For PbTiO3 (Amm2), we search for the biaxial strain in the (100) plane that gives a band gap of 2.096 eV within 0.010 eV. The runs use PBE in VASP 6.6.1. Calculations are available only at -3, -2, -1 and 0 %.

The first run, at 0 %, gives 2.170 eV. The search began at an end of the available settings. That result exceeds the target. The next candidate is -2 %, on the only side left. It yields 2.038 eV. The last two runs suggest, by a straight line, about -1.1 %. The closest setting we can use is -1 %. It yields 2.098 eV. It matches the target of 2.096 eV within the tolerance. No further runs are needed.